Among 10 crystals of four elements, a crystal with a density of 8.623 g/cm³, within 0.300 g/cm³, is sought. Calculations with PET-OMAD-S in UPET 0.3.1 are carried out for one candidate after another.

Known values of the mean atomic mass for the candidates are given in the following table.

```
candidate           mean atomic mass (u)
Ta3Nb3CN5 (Cm)                      75.3
Ta2Nb2CN (P3m1)                     95.6
CsTlP2S6 (Imm2)                     59.2
Sr2CuWSe6 (Fm-3m)                   89.6
In2Ag3BiO6 (C2/m)                   71.5
Zn2GeSnP4 (I-4)                     55.7
Cd3Pb3B2C2 (P-6m2)                 100.4
YGaBiN3 (P3m1)                      68.3
Al4SbAsP2 (R3m)                     45.8
Ca2Li2SbAs (P4mm)                   48.5
```

In the earlier results for crystals of four elements, the density was mostly higher for crystals whose mean atomic mass is higher. This trend guided the order in which candidates were examined. Al4SbAsP2 is calculated first. A density of 3.312 g/cm³ is obtained. With the result too low, Ta3Nb3CN5 is taken next, as its mean atomic mass of 75.3 u is higher. It gives 11.906 g/cm³. The straight line through the two latest results indicates a mean atomic mass of about 64.0 u. Among those left, YGaBiN3, at 68.3 u, is nearest. It yields 8.497 g/cm³. The target of 8.623 g/cm³ is matched within the tolerance by this crystal, and the search was closed after three runs.